This entry tracks the search for the biaxial strain in the (001) plane that brings the mean nearest-neighbour distance of In4SbPN2 (Cm) to 2.305 Å, within 0.001 Å, using LDA calculations in SIESTA 5.4.2. We only have calculations at -1, 0, +1 and +2 %, so those are the settings to choose from.

The search begins at 0 %, with a result of 2.288 Å.

So far the result is too low. We know that stretching a crystal usually moves its atoms apart, so the search moves to +2 %. That run gives 2.304 Å.

That is within the tolerance, so the search stops here.